In this example, the question is at which biaxial strain in the (110) plane the volume per atom of GeSn (I-4m2) reaches 23.407 Å³, within 0.030 Å³. To answer it, we run calculations with PBE in VASP. Keep in mind that runs can only be done at the following settings: -1, -0.5, 0, +0.5 and +1 %.

As a first run, we take 0 %. This gives 23.762 Å³.

So far the value is too high. Since stretching a crystal usually gives it more volume, the next setting should lie on the side this points to, so we try -1 %. It gives 23.422 Å³.

Since this lies within the tolerance, no further runs are needed.